# Which biaxial strain in the (001) plane gives AlP (zinc blende) the wanted mean nearest-neighbour distance

The goal is the biaxial strain in the (001) plane that brings the mean nearest-neighbour distance of AlP (zinc blende) to 2.3577 Å, with a tolerance of 0.0010 Å. The runs use PBEsol in Quantum ESPRESSO 7.5. For this question, the workflow performs runs at -1.2, 0, +1.2 and +2.4 % and at no intermediate setting.

We start at 0 % and obtain 2.3675 Å. The current result is too high, and stretching a crystal usually moves its atoms apart. The next run therefore uses −1.2 % and yields 2.3583 Å. This value falls within the tolerance, and the search concludes.